We search for the strain along [010] under uniaxial stress that sets the minimum direct gap of MgGa2O4 (Imma) to 3.491 eV within 0.007 eV. Each run uses r2SCAN in VASP. Calculations are available only at -2.4, -1.6, -0.8 and 0 %.

We begin with -0.8 %, which gives 3.469 eV. The first value is too low. To learn which way to move, we run at -2.4 %. This gives 3.537 eV. We draw a straight line through the last two results. It reaches the target at about -1.32 %. At -1.6 %, the nearest option, we obtain 3.504 eV. No available setting meets the target. The neighbouring settings -1.6 % and -0.8 % bracket 3.491 eV, but both miss the tolerance. -1.6 % comes closest and gives 3.504 eV. A straight line between the two results crosses the target near -1.30 %.